To find the biaxial strain in the (001) plane at which the in-plane stress of GePb4C3 (P-4m2) is -2.81 GPa, within 0.20 GPa, I ran a series of calculations with revPBE+D3(BJ) in CP2K 2026.2. Bear in mind that the calculations can be set up at -3, -1.5, +1.5 and +3 % and at no other settings.

The first setting was +1.5 %, with a result of 1.12 GPa.

Since the value was too high and more stretching needs more tensile stress, the sensible next step was -1.5 %. It gave -1.35 GPa.

A straight line through the last two runs reaches the target at about -3.3 %, and the nearest setting available is -3 %, which gave -2.75 GPa.

Since this lies within the tolerance, the search was complete after three runs.